We want to know at which biaxial strain in the (001) plane the strain normal to the plane of ZrTiGe2 (Amm2) comes to -2.2 %, give or take 0.3 %. The calculations were done with LDA in GPAW 26.7.0. Keep in mind that we can run it at -2, -1, +1 and +2 %, and at no other setting.

The first run was at -2 %, with a result of 2.2 %. Up to now the value is too high. It is known that a crystal that is stretched in a plane usually gets thinner across it. Following that, the search moves on to +1 %, where the result is -1.3 %. The linear estimate from the two latest runs is about +1.8 %. At +2 %, the nearest setting available, the result was -2.7 %. The closest result comes from +2 %, at -2.7 %, and it still lies outside the tolerance. The target of -2.2 % sits between the results for +1 % and +2 %, two neighbouring settings, and a straight line between those results would reach it at about +1.6 %.

I have collected all of these runs in the table below, kept in the order in which they were made.

```
strain (%)  normal strain (%)
-2                        2.2
1                        -1.3
2                        -2.7
```